# SiGe (R3m): adjusting biaxial strain in the (11-20) plane to reach a target density

This search concerns SiGe (R3m): which biaxial strain in the (11-20) plane gives a density of 4.052 g/cm³, within 0.009 g/cm³? Each run is a Tersoff calculation in LAMMPS 22 Jul 2025. The settings available for the runs are -3, -2, -1 and 0 %, and no others.

At 0 %, the first result is 3.930 g/cm³.

Because stretching a crystal usually lowers its density and the current value is too low, the next setting to try is -1 %. This yields 3.988 g/cm³.

Following a straight line through the two latest results, the target should lie near -2.1 %. The run at -2 %, the nearest setting, gives 4.048 g/cm³.

The value lies within the tolerance of the target, so no further runs are needed.